# Screening films with (100) faces by their ionisation energy

Which of these 11 films with (100) faces has an ionisation energy of 4.99 eV, within 0.10 eV? The ionisation energy is calculated for one candidate at a time with BLYP in SIESTA 5.4.2. All structures had been relaxed with PBE before these calculations.

Earlier calculations give the band gap for each candidate:

```
candidate        crystal structure                     film  band gap (eV)
TiSiO4(100)                   Cmmm                    9.4 Å           0.62
Si5Ge(100)                   I-4m2          7.8 Å, H-capped           1.41
Ga5Sb2As2P(100)               Imm2                    6.3 Å           0.45
Sc2GeTe3Se(100)               Imm2                    8.7 Å           0.52
ScSnSe2I(100)                I-4m2                    6.8 Å           0.61
Al2O3(100)                    C2/m                    5.8 Å           4.36
Ga2InAsP2(100)                Imm2                    4.0 Å           1.82
Ga3SbAs2(100)                I-4m2                    8.4 Å           0.65
As2Te3(100)                   C2/m                    7.0 Å           0.65
ScAlGa2O6(100)                   –  12 Å, Sc at the surface           3.36
AlGa2InO6(100)                   –  12 Å, In at the surface           2.32
```

Earlier results for films with (100) faces show that those with a larger band gap mostly have a higher ionisation energy. We use this to choose the next candidate.

The search opens with As2Te3(100), whose ionisation energy is 4.44 eV.

The value falls short, so we pick Si5Ge(100), with a larger band gap of 1.41 eV. Its result is 4.50 eV.

Since the result is too low, we turn to AlGa2InO6(100), which has a larger band gap (2.32 eV). It gives 6.48 eV.

By a linear estimate, the target needs a band gap of about 1.64 eV. Among the remaining crystals, Ga2InAsP2(100) is closest at 1.82 eV. Its result is 4.95 eV.

This is the crystal we were looking for, so the search stops here.